## Picking a crystal by its mean nearest-neighbour distance among crystals of four elements

We search 10 crystals of four elements for a mean nearest-neighbour distance of 2.8226 Å, within 0.0300 Å, calculating one candidate after another with optB88-vdW in Quantum ESPRESSO.

The mean atomic mass of each candidate is already known and listed here.

```json
[
  {"candidate": "Sc2AgAsSe2 (I-4m2)", "mean atomic mass (u)": 71.8},
  {"candidate": "In2AgAsSe2 (I-4m2)", "mean atomic mass (u)": 95.1},
  {"candidate": "ZrTaCN (P4/mmm)", "mean atomic mass (u)": 74.5},
  {"candidate": "SrCaPI (Pmm2)", "mean atomic mass (u)": 71.4},
  {"candidate": "BiSbTeSe2 (R3m)", "mean atomic mass (u)": 123.3},
  {"candidate": "ScAl2InN4 (I-4)", "mean atomic mass (u)": 33.7},
  {"candidate": "Na3CaYSe4 (P-43m)", "mean atomic mass (u)": 57.1},
  {"candidate": "SbAsTeSe2 (R3m)", "mean atomic mass (u)": 96.4},
  {"candidate": "ZrNbCN (P4/mmm)", "mean atomic mass (u)": 52.5},
  {"candidate": "Na3CaYTe4 (P-43m)", "mean atomic mass (u)": 78.7}
]
```

For crystals of four elements, earlier results point to a pattern: when the mean atomic mass is higher, the mean nearest-neighbour distance is mostly larger as well. We choose candidates with that in mind.

1. The first candidate is In2AgAsSe2, and its mean nearest-neighbour distance comes out as 2.6562 Å.
2. The result falls short, so we pick SbAsTeSe2, whose mean atomic mass is higher at 96.4 u. We get 2.8201 Å.

That matches the target 2.8226 Å within the tolerance, so this is the crystal we wanted.